# Target mean nearest-neighbour distance of Ba4ZrHf2TiO12 (I4mm): scan over strain along [100] under uniaxial stress

At which strain along [100] under uniaxial stress does the mean nearest-neighbour distance of Ba4ZrHf2TiO12 (I4mm) come to 2.213 Å, within 0.001 Å? Runs with PBE in VASP were made to find out. Runs were possible only at the following settings: -1.5, -1, -0.5 and 0 %.

A first run at 0 % gave 2.221 Å.
So far the value had been too high. It is known that stretching a crystal usually moves its atoms apart. On that basis -0.5 % was chosen next, and it gave 2.217 Å.
From the last two runs, a linear estimate pointed to about -1.00 %. At -1 %, the nearest setting available, the result was 2.213 Å.
That met the target of 2.213 Å within the tolerance, so the search stopped.